For TaNb3O8 (C2/m), which pressure gives a lattice parameter b of 5.941 Å? A result within 0.007 Å counts. We find out with MACE-MPA-0 in MACE. Pick from 0, 5, 10 and 15 GPa. Those are the only settings we can run.

First run: at 15 GPa, we get 5.799 Å. The last value was too low. Since pressure usually shortens the lattice parameters, the right move is toward 10 GPa. The result there is 5.845 Å.

Using a straight line through the last two runs, we expect the target near -0.4 GPa. The closest setting is 0 GPa, and it gives 5.940 Å. The search ends here, after three runs, since this result meets the target within the tolerance.